# Finding the pressure that gives Ca3H2I4 (I4/mmm) a wanted band gap

At which pressure does the band gap of Ca3H2I4 (I4/mmm) reach 2.1 eV, within 0.1 eV? This is answered with r2SCAN calculations in VASP 6.6.1. Only the following settings can be run: 0, 1.5, 3 and 6 GPa.

Run 1 is at 0 GPa. It gives 3.0 eV.

Next run: 1.5 GPa, which gives 2.7 eV. It was chosen because the first run used a setting at one end of the range and gave too high a value, so all remaining candidates lie on one side.

The value came closer but is still short of the target, so we continue to 3 GPa and get 2.5 eV.

Drawing a straight line through the last two points puts the target near 6.0 GPa. We run at 6 GPa, the closest setting, and get 2.1 eV.

That is close enough to the target 2.1 eV, and the search ends after four runs.